The question here is at which share of Zn replaced by Mg the lattice parameter b of Zn5CdTe6 (Cm) reaches 4.50 Å, within 0.01 Å. I answered it with SevenNet-l3i5+D3(BJ) calculations in SevenNet 0.13.0. I could run the calculations only at the following settings: 0, 20, 60, 80 and 100 %.

A first run at 0 % resulted in 4.34 Å. At the extreme setting used first, the result came out too low. This left settings on one side only, and the following run, at 20 %, gave 4.38 Å.

A straight line through the last two runs reaches the target at about 80 %. The nearest available setting is 80 %, and it gave 4.51 Å. This is within the tolerance, so the search ended there after three runs.